## Finding the share of Co replaced by Rh that gives Al2CoRu (P4/mmm) the wanted transverse speed of sound

The question addressed here is at which share of Co replaced by Rh the transverse speed of sound of Al2CoRu (P4/mmm) reaches 3.73 km/s, within 0.01 km/s, and calculations with UPET 0.3.1 at the PET-OMat-S level are used to answer it. It should be kept in mind that the available settings are limited to 0, 33.3, 66.7 and 100 %.

The search begins at 66.7 %, where the result is 3.69 km/s. This value is too low, and since a single run cannot show which direction to take, a second run is made at 100 %, giving 3.67 km/s.

Linear estimation from the two most recent results places the target near 0 %. The closest setting on offer is 0 %, where the result is 3.81 km/s. Because the target falls between what was found at 0 % and at 66.7 %, the search continues at 33.3 %, between the two, and obtains 3.73 km/s. This value is within the tolerance of the target, so no further runs were needed, and the search was complete after four runs.

The runs described above are collected in the following table in the order in which they were carried out.

```
share replaced (%)  transverse speed of sound (km/s)
66.7                                            3.69
100                                             3.67
0                                               3.81
33.3                                            3.73
```